### NbV2N3 (P-6): the biaxial strain in the (0001) plane that gives a chosen mean nearest-neighbour distance

This section asks which biaxial strain in the (0001) plane gives NbV2N3 (P-6) a mean nearest-neighbour distance of 1.978 Å, within 0.001 Å, and answers it with r2SCAN calculations in GPAW. Calculations can be done at 0, +0.75, +1.5 and +2.25 % and at no other setting.

The first value, obtained at 0 %, is 1.959 Å. It is known that stretching a crystal usually moves its atoms apart. With the current value too low, the search continues at +0.75 %, which yields 1.968 Å. By a linear estimate from the last two runs, the target lies at about +1.58 %. The next run is at +1.5 %, the nearest available setting, and gives 1.978 Å. The result lies close enough to 1.978 Å, so the search stops after three runs.